Adjusting the shear strain between [110] and [001] to set the mean nearest-neighbour distance of LaBi2ClO4 (P4/mmm)

This section describes a search: at which shear strain between [110] and [001] does the mean nearest-neighbour distance of LaBi2ClO4 (P4/mmm) come to 2.4136 Å, within 0.0008 Å? The calculations were done with PBEsol, using the unnamed code. For this question the available settings are 0, +0.75, +1.5 and +2.25 %. Intermediate values cannot be run.

The search begins at +2.25 %, with a result of 2.3975 Å. Since the first run, at the very edge of the range, fell short of the target, the search could only move one way. The run at +1.5 % followed and returned 2.4030 Å.

Drawing a straight line through the last two results, we expect the target at about +0.05 %. The nearest setting we can use is 0 %, and it gives 2.4142 Å. Since this is within the tolerance, we stop here.